## Films with (010) faces that contain oxygen with a chosen ionisation energy

Which of these 14 films with (010) faces that contain oxygen has an ionisation energy of 5.0 eV, within 0.1 eV? The ionisation energy is calculated with PBEsol in Quantum ESPRESSO 7.5, one candidate at a time.

For each candidate, the mean nearest-neighbour distance is known from earlier calculations:

| candidate | crystal structure | film | mean nearest-neighbour distance (Å) |
|---|---|---|---|
| SiGeO4(010) | Pc | 14.1 Å | 1.6470 |
| Zn3CdO4(010) | Cm | 6.6 Å | 1.9340 |
| Mg2CdO3(010) | Immm | 8.9 Å | 2.1409 |
| V2CdO6(010) | C2/m | 3.5 Å | 1.7502 |
| Na2LiN3O6(010) | Imm2 | 5.1 Å | 1.5270 |
| TaNbO5(010) | Cm | 7.7 Å | 1.8676 |
| K2PdO2(010) | Immm | 7.9 Å | 2.2197 |
| MgV2O6(010) | C2/m | 5.2 Å | 1.7206 |
| TaVO5(010) | P2_1/m | 7.4 Å | 1.7728 |
| NaLiAl2O4(010) | C2/m | 5.7 Å | 1.8617 |
| Sn3PbO8(010) | Cmmm | 10.3 Å | 2.0467 |
| Ge2N2O(010) | Cmc2_1 | 11.6 Å | 1.7772 |
| SnSiO4(010) | Cmmm | 16.1 Å | 1.8432 |
| Ta2O5(010) | Pmmn | 19.5 Å | 1.9313 |

The choice here is guided by earlier results for films with (010) faces that contain oxygen, where a larger mean nearest-neighbour distance has mostly come with a lower ionisation energy. Starting with K2PdO2(010), the calculation gives 2.3 eV. That is below the target. Next comes TaNbO5(010), with a smaller mean nearest-neighbour distance of 1.8676 Å, and it gives 6.5 eV. Drawing a straight line through the two latest results, the target should lie near a mean nearest-neighbour distance of 1.9933 Å. The closest remaining candidate is Sn3PbO8(010) (2.0467 Å), which yields 7.2 eV. This does not follow the rule of thumb: Sn3PbO8(010) moves away from the target. Other factors besides the mean nearest-neighbour distance play a part, so more candidates are tried. To bring the value down, a crystal with a larger mean nearest-neighbour distance is needed. Mg2CdO3(010), with a mean nearest-neighbour distance of 2.1409 Å, gives 5.0 eV. That matches 5.0 eV within the tolerance, so this crystal is the one sought, found after four runs.